For W4Se7S (Pm), we searched for the biaxial strain in the (001) plane at which the in-plane stress equals -2.8 GPa to within 0.3 GPa, using PET-OMAD-S+D3(BJ) as implemented in UPET. Runs could be performed only at -1, -0.5, +0.5 and +1 %.

We started at -0.5 %, which gives -1.4 GPa.

Our value is too high. We know that more stretching needs more tensile stress, so the next setting to try is -1 %, and it yields -2.8 GPa. That result lies within the tolerance, so the search stops after two runs.